Setting the Fermi velocity of AlNi (CsCl type) through the strain along [001] under uniaxial stress

Runs with PBE in FLEUR MaX-R8.1 are to find the strain along [001] under uniaxial stress at which the Fermi velocity of AlNi (CsCl type) is 6.908 ×10⁵ m/s, within 0.006 ×10⁵ m/s. The input structures are PBEsol relaxed structures. Runs are possible only at 0, +1.2, +2.4 and +3.6 %.

First run at 0 %: 6.978 ×10⁵ m/s. Since the first run already sat at an end of the range and came out too high, the search can only move the other way. +2.4 % gives 6.912 ×10⁵ m/s. The target of 6.908 ×10⁵ m/s is met within tolerance, so the search stops here.